**Picking from crystals that contain aluminium by band gap**

Candidates are 10 crystals that contain aluminium. Want band gap at 4.89 eV, within 0.20 eV. HSEsol in VASP 6.6.1, one at a time. Note on geometry. Relaxed earlier with PBEsol, a different method.

Table of candidates with their known mean atomic mass:

```
candidate,structure,mean atomic mass (u)
Al3Ga2InAs4P2,P1,58.1
NbAlO4,P-4m2,30.6
Al2GaBN4,Pm,23.8
AlGaIn2Te2Se2,C2,92.4
Sc2AlGa3P6,P31m,42.7
AlGaO3,R-3,28.9
AlBO3,R-3c,17.2
AlInAs2,P-4m2,72.9
Al5BN6,P3m1,19.1
AlGa7As6P2,R3,64.2
```

We pick using a trend seen before in crystals that contain aluminium. Those with a higher mean atomic mass mostly have a smaller band gap. The trend is not assumed beyond crystals that contain aluminium. Run 1 is AlInAs2. Its band gap comes out at 1.45 eV. Too low a result points to a lower mean atomic mass, and Sc2AlGa3P6, at 42.7 u, is calculated next, yielding 2.19 eV. Under target, so lower mean atomic mass next. Candidate AlBO3, mean atomic mass 17.2 u. Result: 7.78 eV. Linear estimate for mean atomic mass: 30.4 u. NbAlO4 is closest among those left, with 30.6 u. Value 3.54 eV. Linear estimate: mean atomic mass near 26.3 u. Nearest remaining candidate is Al2GaBN4, at 23.8 u. Got 5.02 eV. That matches the target of 4.89 eV. This is the crystal we looked for.